Using VASP 6.6.1 with LDA, we calculate the effective electron mass of 15 crystals that contain oxygen one at a time, until one reaches 0.968 mₑ within 0.030 mₑ.

The table below summarizes the band gap of each candidate, taken from earlier calculations.

```json
[
  {"candidate": "ZrTiO4", "structure": "Pmmn", "band gap (eV)": 2.20},
  {"candidate": "Hf2TeSO2", "structure": "P2_1", "band gap (eV)": 1.68},
  {"candidate": "Hf2SnPbO6", "structure": "Amm2", "band gap (eV)": 2.22},
  {"candidate": "K2TaSbO6", "structure": "P4/mmm", "band gap (eV)": 0.91},
  {"candidate": "Lu2AlGaO6", "structure": "R3", "band gap (eV)": 3.87},
  {"candidate": "KLaHf2O6", "structure": "P4/mmm", "band gap (eV)": 3.40},
  {"candidate": "CdSnO3", "structure": "C2/m", "band gap (eV)": 0.52},
  {"candidate": "SnO2", "structure": "P6_3/mmc", "band gap (eV)": 1.76},
  {"candidate": "TaNbH2O6", "structure": "R32", "band gap (eV)": 2.08},
  {"candidate": "HfSnO4", "structure": "Cc", "band gap (eV)": 3.82},
  {"candidate": "K2TaNbO6", "structure": "R-3m", "band gap (eV)": 1.76},
  {"candidate": "ZrHf4TiSi2O16", "structure": "P-4m2", "band gap (eV)": 4.04},
  {"candidate": "La2ScAlO6", "structure": "P4/mmm", "band gap (eV)": 2.82},
  {"candidate": "ZnGe2SnO7", "structure": "C2", "band gap (eV)": 2.07},
  {"candidate": "CaSn2PbO6", "structure": "P4/mmm", "band gap (eV)": 1.90}
]
```

Among crystals that contain oxygen, a larger band gap has mostly gone together with a larger effective electron mass in earlier results. This helps us decide which candidate to try next. The calculation for Hf2SnPbO6 comes first and gives 0.334 mₑ. Since the value is too low, the next candidate should have a larger band gap. We take KLaHf2O6, with 3.40 eV, which gives 0.539 mₑ. The result is below the target. We therefore choose a candidate with a larger band gap, namely ZrHf4TiSi2O16 at 4.04 eV, and obtain 2.132 mₑ. The last two results give a linear estimate. The target should lie at a band gap of about 3.57 eV. Among those left, HfSnO4 is closest at 3.82 eV. It yields 0.957 mₑ. The result lies within the tolerance, which makes this the crystal sought. No further candidates need to be checked.